**Looking through crystals that contain oxygen for the right band gap**

The task here is to pick out, from 13 crystals that contain oxygen, one with a band gap of 0.927 eV to within 0.200 eV. The band gap is calculated one crystal after another, using PBE+D3(BJ) in GPAW 26.7.0. Structures: relaxed earlier with r2SCAN, then used as they were.

Each candidate's mean atomic mass is already available. The list:

```
candidate  structure  mean atomic mass (u)
In2TeO2       I4/mmm                  77.8
CaCdC2O6      P2_1/c                  27.3
SiGeS2O2          C2                  32.8
SiO2          P6_222                  20.0
SiGeSO3           P1                  30.1
ZnO         P4_2/mnm                  40.7
CaCO3           Pnma                  20.0
SiGeS3O           P1                  35.5
CdO        rock salt                  64.2
MgZn2CdO4         P1                  41.4
MgSb2O6     P4_2/mnm                  40.4
Mg2ZnO3        P-3m1                  27.0
BPO4          P3_121                  17.6
```

For crystals that contain oxygen, previous results show the band gap is mostly smaller where the mean atomic mass is higher. We use this to pick the next candidate. Candidate 1 is MgSb2O6, with a band gap of 1.278 eV. That's too high, so next is a crystal with a higher mean atomic mass: ZnO, at 40.7 u. It gives 0.801 eV. That is the one. Finished after two runs.